We seek the biaxial strain in the (001) plane at which MgH2 (Pbcn) has a volume per atom of 10.30 Å³, within 0.03 Å³. The answer comes from PBE calculations in VASP. The calculations can be done at -2, -1, 0, +1 and +2 % only.

At 0 %, the first run yields 10.01 Å³.

The value so far is too low. It is known that stretching a crystal usually gives it more volume. The next run therefore used +2 % and gave 10.31 Å³. This matches the target within the tolerance, so the search ends after two runs.